Which biaxial strain in the (0001) plane brings the Fermi velocity of AlCu (R-3m) to 8.74 ×10⁵ m/s? We accept anything within 0.05 ×10⁵ m/s. To find out, we run PBE in Elk 10.4.9. Before these calculations, the crystal structures had been relaxed. The method for that was PBEsol. Nothing between the listed points is computed. The available settings are -3, -2, -1 and 0 %.

The first run is at 0 %. It gives 9.26 ×10⁵ m/s. With the extreme setting yielding an excessive value in the first run, the remaining candidates all lie on a single side. The subsequent calculation at -1 % returns 9.02 ×10⁵ m/s. Draw a straight line through the last two runs. It hits the target at about -2.2 %. The nearest setting we can use is -2 %, and it gives 8.74 ×10⁵ m/s. This meets the target 8.74 ×10⁵ m/s within the tolerance. No more runs are needed.